Which of the crystals that contain aluminium reaches a target volume per atom

Among 15 crystals that contain aluminium, we look for one with a volume per atom of 29.805 Å³, within 0.700 Å³, calculating each candidate separately with PBEsol+U in VASP 6.6.1. For every candidate, the mean atomic mass is known in advance and given below.

```json
[
  {"candidate": "LuAl2BiO6 (P4/mmm)", "mean atomic mass (u)": 53},
  {"candidate": "BaHfAl2O6 (R32)", "mean atomic mass (u)": 47},
  {"candidate": "LuYAl2O6 (P4/mmm)", "mean atomic mass (u)": 41},
  {"candidate": "AlGaCu2Te4 (I-4)", "mean atomic mass (u)": 92},
  {"candidate": "Mg2AlCuTe4 (I-42m)", "mean atomic mass (u)": 81},
  {"candidate": "VAlS3 (R32)", "mean atomic mass (u)": 35},
  {"candidate": "Al2CuAuS4 (I-4)", "mean atomic mass (u)": 55},
  {"candidate": "ScZnAlO4 (R3m)", "mean atomic mass (u)": 29},
  {"candidate": "ScAlCu2O4 (C2/m)", "mean atomic mass (u)": 33},
  {"candidate": "AlAuS2 (I-42d)", "mean atomic mass (u)": 72},
  {"candidate": "ZnAlGa3CdO8 (R3m)", "mean atomic mass (u)": 39},
  {"candidate": "AlGaCu2Se4 (I-4)", "mean atomic mass (u)": 67},
  {"candidate": "LuScAl2O6 (P4/mmm)", "mean atomic mass (u)": 37},
  {"candidate": "TiAlBi2O6 (P4/mmm)", "mean atomic mass (u)": 59},
  {"candidate": "AlGaCu2O4 (C2/m)", "mean atomic mass (u)": 36}
]
```

The choice here is guided by earlier results for crystals that contain aluminium: a higher mean atomic mass mostly comes with a larger volume per atom.

Calculating ScAlCu2O4 first gives a volume per atom of 11.213 Å³. This is too low, so a crystal with a higher mean atomic mass is tried next: Mg2AlCuTe4, whose mean atomic mass is 81 u. It gives 30.084 Å³. The result is close enough to 29.805 Å³, so this crystal is the one the search was looking for.